At which biaxial strain in the (11-20) plane does the mean nearest-neighbour distance of YSc4In2N7 (R3m) come to 2.242 Å, within 0.004 Å? This was determined from PBEsol calculations performed in VASP. Runs are available at -3, -2, -1 and 0 % and at no other settings.

The first run was performed at 0 % and gave 2.271 Å. The current result was too high, and given that stretching a crystal usually moves its atoms apart, the appropriate next setting was -1 %. This run returned 2.250 Å.

As the shift was in the right sense but too small, the search continued to -2 %, where the value was 2.228 Å. Although the target of 2.242 Å is bracketed by the results for -2 % and -1 %, two neighbouring settings, neither lies within the tolerance, so the search stops without a match. The closest result is 2.250 Å, obtained with -1 %. Interpolating linearly, the target would be reached at roughly -1.4 %.